**A screen of crystals that contain lanthanum by maximum zone-centre phonon frequency without LO shift**

This part of the data set asks which of 13 crystals that contain lanthanum has a maximum zone-centre phonon frequency without LO shift of 112.60 cm⁻¹, within 20.00 cm⁻¹. The maximum zone-centre phonon frequency without LO shift is calculated for one candidate at a time with PET-MAD-S 1.6 in UPET.

The following table collects the mean nearest-neighbour distance of the candidates, as found in earlier calculations.

```
candidate   structure  mean nearest-neighbour distance (Å)
LaAg3B2        P6/mmm                                2.491
La2HfS2N2       P-6m2                                2.485
La4ZnHgSe8        I-4                                2.721
CsLaTe2          R-3m                                3.402
Li2La          P6/mmm                                3.131
SrLa             R-3m                                3.879
LaSi2        I4_1/amd                                2.620
LaAg        CsCl type                                3.287
BaLaAu10         Pmmm                                2.872
LaNi2Si2       I4/mmm                                2.481
La2Br3Cl3         P-6                                3.020
LaPb2PS6         C2/m                                2.439
La2O3            Ia-3                                2.406
```

Within crystals that contain lanthanum, previous results show an opposite trend between the two properties: as the mean nearest-neighbour distance increases, the maximum zone-centre phonon frequency without LO shift mostly decreases. The next candidate is chosen with this in mind.

LaAg3B2 is calculated first, with a result of 444.47 cm⁻¹. To bring the result down, the search picks a crystal with a larger mean nearest-neighbour distance: CsLaTe2 (3.402 Å). It gives 122.83 cm⁻¹. This crystal fits the search, and no further candidates are needed.